This search finds the share of K replaced by Cs that gives KBr (CsCl type) a mean nearest-neighbour distance of 3.487 Å, within 0.020 Å. Each run is a PBE calculation in VASP. Only the settings 0, 25, 50, 75 and 100 % can be computed.

Run one, at 25 %: 3.597 Å. This is too high, and a single run does not show which way to go. A second run at 75 % gives 3.745 Å. Wrong direction. The run at 0 %, on the other side, gives 3.499 Å. This matches the target within the tolerance. The search ends here, after three runs.